Here the search is over 13 crystals of space group R3m for an effective hole mass of 0.40 mₑ, allowing 0.06 mₑ. The calculations are done one at a time with PBE in VASP. Here is the band gap for each candidate, taken from earlier calculations:

| candidate | band gap (eV) |
|---|---|
| KIO3 | 2.5 |
| Ti2AlPd2P | 0.6 |
| ZnCd3TeSe3 | 0.5 |
| Al5SbAs4 | 0.6 |
| MgZn6Se7 | 1.2 |
| LaCuAsCl | 1.8 |
| Zn5Cd2SeS6 | 0.7 |
| Ga7AsP6 | 1.2 |
| YTlSeS | 1.4 |
| Mg4CdTe5 | 1.6 |
| MgHfO3 | 1.9 |
| Hg2Pb2SeS3 | 0.5 |
| Zn3Cd4Te6Se | 0.5 |

Earlier results for crystals of space group R3m suggest that a larger band gap usually goes with a larger effective hole mass, and we use that to guide the choice.

The first candidate, MgHfO3, gives 1.73 mₑ. That is too high, so the next candidate should have a smaller band gap: ZnCd3TeSe3, with 0.5 eV. It gives 0.16 mₑ. A linear estimate based on the last two results points to a band gap of around 0.7 eV. I took Zn5Cd2SeS6, whose band gap of 0.7 eV is closest, and got 0.43 mₑ. So this is the one, and the search ends after three runs.